## Which of the crystals of space group Pm-3m has the minimum direct gap we want

We have 11 crystals of space group Pm-3m and want the one whose minimum direct gap is 4.13 eV, within 0.10 eV. Each candidate gets its own G0W0@PBEsol calculation in VASP, one after another. All crystal structures had been relaxed with PBEsol before these calculations were run.

The table below gives the mean atomic mass, which we already have for each candidate.

| candidate | mean atomic mass (u) |
|---|---|
| ScIn3N4 | 55.68 |
| Mg3CdO4 | 31.17 |
| Ca3PCl3 | 36.79 |
| K3IO | 52.04 |
| Sr4SeS3 | 65.70 |
| Na3ClO | 24.08 |
| Na4Br3Cl | 45.89 |
| GaAl3N4 | 25.84 |
| Ca3BiCl3 | 62.22 |
| Ca3AsCl3 | 43.07 |
| Mg3ZnO4 | 25.29 |

So, going by earlier results for crystals of space group Pm-3m, a higher mean atomic mass mostly means a smaller minimum direct gap, and that is how the candidate is chosen. The first calculation is for ScIn3N4, and the result is 1.31 eV. Since that is too low, GaAl3N4, with a lower mean atomic mass of 25.84 u, is next. Result: 3.54 eV. The value is too low. The next choice is therefore Na3ClO, which has a lower mean atomic mass of 24.08 u, and its result is 4.13 eV. So this is the crystal we were looking for.